To find a crystal with a mean nearest-neighbour distance of 2.346 Å (within 0.020 Å) among 12 crystals that contain vanadium, I ran PBEsol calculations in the unnamed plane-wave code, one candidate after another. The mean atomic mass of every candidate is already known and is listed below.

| candidate | structure | mean atomic mass (u) |
|---|---|---|
| TaVSe5 | P2/m | 89.54 |
| HfTiV2O8 | Pmmm | 38.02 |
| VCuHI2 | P2/m | 73.86 |
| VWN2 | Imm2 | 65.70 |
| V3Mo | P4/mmm | 62.19 |
| VB2 | P6_3/mmc | 24.19 |
| V2N3 | P-3m1 | 28.78 |
| Nb2VCN2 | I4/mmm | 46.13 |
| TaVSe5 | Pm | 89.54 |
| Ca3VO4 | Pm-3m | 29.40 |
| VW3CN3 | P3m1 | 82.06 |
| ZrVO4 | Pc | 34.36 |

I chose candidates with one trend in mind: in earlier results for crystals that contain vanadium, those with a higher mean atomic mass tend to have a larger mean nearest-neighbour distance.

HfTiV2O8 was calculated first and gave a mean nearest-neighbour distance of 1.936 Å. The value falls short, which calls for a higher mean atomic mass. VCuHI2, with 73.86 u, gave 2.357 Å. So this is the crystal in question, and the search ended after two runs.